We now use GPAW and r2SCAN to find out at what thickness of a film with (10-10) faces the band gap of GaSb (wurtzite) comes to 0.677 eV, allowing a tolerance of 0.005 eV. We are limited to a fixed set of settings here, namely 3.8, 7.6, 11.4 and 15.2 Å, so no other values can be chosen.

Starting at 3.8 Å, we obtain 1.507 eV.

Our first run sat at one end of the range of settings, and the value it gave was too high. The only way forward is towards the other end, so we try 11.4 Å next and obtain 0.680 eV. This is within the tolerance, so the search ends here.